Our target is a volume per atom of 11.81 Å³ for Al8BC5 (R-3m), with a tolerance of 0.01 Å³. The setting we vary is the strain along [0001] under uniaxial stress, and each run uses PBEsol in VASP 6.6.1. The workflow can run calculations only at -1.6, -0.8, 0, +0.8 and +1.6 %.

At -0.8 %, the first calculation gives 11.75 Å³. So far the result is too low, and stretching a crystal usually gives it more volume. The search therefore moves to +0.8 %, on the side that corrects this, and obtains 11.87 Å³. Fitting a straight line to the last two runs places the target at about 0.00 %. We take 0 %, the nearest available setting, which yields 11.81 Å³. With that, the target is reached within the tolerance and the workflow stops.